# Matching a wanted mean nearest-neighbour distance within crystals of space group P6_3/mmc

The aim is to find, among 8 crystals of space group P6_3/mmc, a crystal with a mean nearest-neighbour distance of 2.888 Å, accepted within 0.040 Å. Each candidate is calculated separately with PET-OMat-S, using UPET 0.3.1.

For all candidates, the mean atomic mass is available before the search begins. The values are as follows.

| candidate | mean atomic mass (u) |
|---|---|
| Zr2VC | 61 |
| Ga2Cu4O7 | 39 |
| SrAuAs | 120 |
| Zr2Al | 70 |
| Rb3Bi | 116 |
| ScWC2 | 63 |
| GaGeN2 | 43 |
| ScMn2 | 52 |

In earlier results for crystals of space group P6_3/mmc, the mean nearest-neighbour distance mostly rises with the mean atomic mass, so that a higher mean atomic mass goes with a larger mean nearest-neighbour distance. The candidates are chosen accordingly. The first candidate is Ga2Cu4O7, with a calculated mean nearest-neighbour distance of 1.956 Å. The last result falls short of the target, so ScWC2 is calculated next, with a higher mean atomic mass of 63 u. It gives 2.210 Å. The result is below the target. The search therefore moves to a crystal with a higher mean atomic mass, Rb3Bi (116 u), which gives 3.811 Å. Since the value is too high, a candidate with a lower mean atomic mass is chosen next. This is Zr2Al, whose mean atomic mass is 70 u, and its result is 2.875 Å. That meets the target of 2.888 Å within the tolerance, and the search stops after four runs.